### The biaxial strain in the (0001) plane that gives Zn5TeC2 (P-62m) a chosen mean nearest-neighbour distance

Here, PBE calculations in GPAW locate the biaxial strain in the (0001) plane that gives Zn5TeC2 (P-62m) a mean nearest-neighbour distance of 2.0935 Å to within 0.0008 Å. Only the settings -3, -2, -1 and 0 % are available for this search.

A first run at 0 % returns 2.1101 Å. The value so far is too high. Since stretching a crystal usually moves its atoms apart, the search moves to -2 %, which gives 2.0986 Å.

The last two runs, joined by a straight line, point to about -2.9 %. The search takes -3 %, the nearest available, and obtains 2.0935 Å. This meets the target of 2.0935 Å within the tolerance, so no further run follows.

The runs above are summarized in the next table, in the order in which they took place.

```
strain (%),mean nearest-neighbour distance (Å)
0,2.1101
-2,2.0986
-3,2.0935
```